Calculations with PBEsol in VASP are used to find at which biaxial strain in the (010) plane the density of Cu5AuSn2 (Amm2) comes to 10.535 g/cm³, within 0.006 g/cm³. Runs could be performed at -0.5, 0, +0.5 and +1 % and at no other settings.

To begin with, a run at +1 % gives 10.492 g/cm³. The value so far was too low. Since stretching a crystal usually lowers its density, the next run moved to +0.5 %, which gave 10.537 g/cm³. Since this is within the tolerance of the target value, the search was complete after two runs.